Picking out one of the crystals of space group Pm by its shear modulus

Among 13 crystals of space group Pm, I looked for one with a shear modulus of 57 GPa (within 2 GPa), calculating the candidates one after another with PET-OMAD-S in UPET 0.3.1. The candidates and their volumes per atom, as obtained in earlier calculations, are as follows:

| candidate | volume per atom (Å³) |
|---|---|
| Ga7BP8 | 18.793 |
| AlGaIn2Sb3As | 30.010 |
| PdPt3Si4 | 14.790 |
| AlGaIn6P8 | 24.091 |
| Sc2Al3Ga3N8 | 11.708 |
| Si12GeC3 | 16.045 |
| TiPt3Si4 | 14.978 |
| ScAlGa2N4 | 11.815 |
| Hf3NbAlSi3 | 16.754 |
| TiNbMo2Si8 | 13.880 |
| AlGaIn6N8 | 14.359 |
| BaSr3Br2N2 | 24.953 |
| Al3GaInB3N8 | 9.242 |

Among crystals of space group Pm, earlier results indicate that a larger volume per atom usually goes with a lower shear modulus. That trend is used to guide the search.

ScAlGa2N4 was calculated first and gives a shear modulus of 78 GPa. The result is too high, so a crystal whose volume per atom is larger comes next. That is Si12GeC3 (16.045 Å³), which gives 53 GPa. A straight line through the last two results puts the target at a volume per atom of about 15.368 Å³. Of the remaining candidates, TiPt3Si4 comes closest at 14.978 Å³, and it gives 58 GPa. Since this meets the target value 57 GPa, the search is finished.